**A screen of crystals that contain tellurium by minimum direct gap**

Among 12 crystals that contain tellurium, one was sought with a minimum direct gap of 0.967 eV, within 0.090 eV. The LDA calculations, run in Elk 10.4.9, took one candidate at a time. All crystal structures had been relaxed beforehand using PBE. Before the search, the mean atomic mass was on hand for all candidates:

```
candidate             mean atomic mass (u)
ZnTe (zinc blende)                   96.49
MgCdTe2 (P3m1)                       97.98
Li2Te (antifluorite)                 47.16
K2Te (antifluorite)                  68.60
Rb2TeCl6 (Fm-3m)                     56.80
Zn3CdTe2S2 (P-4m2)                   78.48
ZnCd2Te3 (I-4m2)                    112.17
MgZnTe2 (P3m1)                       86.22
GeSnTeS (Cm)                         87.75
MgCd2Te2S (Imm2)                     89.40
KLaTe2 (R-3m)                       108.30
La2TeO2 (I4/mmm)                     87.48
```

Earlier results for crystals that contain tellurium showed that those with a higher mean atomic mass mostly had a smaller minimum direct gap, and this guided the choice.

The first candidate was Rb2TeCl6, with a minimum direct gap of 2.732 eV.

Since the value was above the target, MgCdTe2 was tried next, with a higher mean atomic mass of 97.98 u. The result was 1.010 eV.

With that result, the search had found its crystal after two runs.